Setting the formation energy of CoNiCu2 (Pmm2): a search over share of Cu replaced by Pd

CoNiCu2 (Pmm2): the share of Cu replaced by Pd is sought at which the formation energy equals 0.009 eV/atom within 0.003 eV/atom. Runs use SevenNet-l3i5 in SevenNet 0.13.0. Runs are available only at 0, 25, 50 and 75 %.

Run 1 at 50 % yields -0.002 eV/atom. Since the value is too low and a single run gives no direction, the next run is at 75 %. Result: -0.013 eV/atom.

The last two runs, joined by a straight line, put the target near 25 %. The run at 25 %, the closest setting available, gives 0.015 eV/atom. The search ends without a match. Settings 25 % and 50 % are adjacent and bracket the target of 0.009 eV/atom. Neither result is within tolerance. Closest: 25 %, with 0.015 eV/atom. A straight line between them gives about 34 %.